### Finding a crystal with a set effective electron mass among crystals that contain bromine

Our task is to find, among 12 crystals that contain bromine, a crystal whose effective electron mass is 0.657 mₑ, within 0.020 mₑ. Each candidate is calculated in turn with r2SCAN, using VASP 6.6.1. Earlier calculations have already provided the band gap for all candidates. They are collected in the following table.

```
candidate           structure  band gap (eV)
KInBr2                  P-3m1            3.1
Cs2SnBr4Cl2            I4/mmm            2.0
CsCaIBr2               P4/mmm            4.8
CaTlBr3      cubic perovskite            3.7
Cs2Pb2I3Br3            Pmc2_1            3.0
CsRbSnI5Br               Imm2            0.5
NaBrO3                    R3m            3.9
Ca4CBr4                I4/mmm            0.5
KBr                 CsCl type            4.8
K3BrO                   Pm-3m            1.4
ZnCd2Br4F2             P4/mmm            2.0
CsSnIBr2               P4/mmm            0.5
```

To choose the next candidate, we use a trend seen in earlier results for crystals that contain bromine: where the band gap is larger, the effective electron mass is mostly larger as well. The first candidate is CsSnIBr2, and its effective electron mass comes out as 0.087 mₑ. The value lies below the target. Moving to a larger band gap, we calculate CsCaIBr2, whose band gap is 4.8 eV, and get 0.651 mₑ. This is the crystal we were looking for, and the search ends here after two runs.